The question is which biaxial strain in the (110) plane brings the maximum zone-centre phonon frequency without LO shift of HfO2 (P4_2/nmc) to 660 cm⁻¹, within 2 cm⁻¹. Calculations with WC in SIESTA answer it. The set of possible settings is limited to -2, -1, 0, +1 and +2 %.

The first run, at 0 %, gives 669 cm⁻¹.

That is too high. The direction is not yet clear, so a second run follows at +2 %. It gives 660 cm⁻¹. The value falls inside the tolerance. The search took two runs in all.